Calculations with PBEsol in Quantum ESPRESSO are used to find the share of I replaced by F that brings the mean nearest-neighbour distance of KI (rock salt) to 3.37 Å, within 0.04 Å. Calculations can be done at 0, 25, 50, 75 and 100 % and at no other setting.

At 100 %, the first run gives 2.65 Å.

A value that is too low at the outermost setting leaves a single direction open. The search therefore continues with 75 % and obtains 3.03 Å.

A straight line through the last two runs reaches the target at about 53 %. The nearest setting available is 50 %, which gives 3.24 Å.

By a linear estimate from the last two runs, the target lies at about 35 %. The next run is at 25 %, the nearest available setting, and gives 3.39 Å.

The result lies close enough to 3.37 Å, so the search stops after four runs.